Control of the mean nearest-neighbour distance of Sc2AlIn2N5 (R3m) by biaxial strain in the (0001) plane

The question was at which biaxial strain in the (0001) plane the mean nearest-neighbour distance of Sc2AlIn2N5 (R3m) comes to 2.2392 Å, within 0.0020 Å. We answered it with PBEsol calculations in Quantum ESPRESSO. Runs can be performed at -1.2, 0, +1.2 and +2.4 %, and at no other setting.

We started at +1.2 % and obtained 2.2263 Å. So far the result is too low. It is known that stretching a crystal usually moves its atoms apart. The search therefore moves to +2.4 %. There the value is 2.2400 Å. This meets the tolerance. In total, the search required two runs. Interpolating between the runs, exactly 2.2392 Å would be reached at about +2.33 %.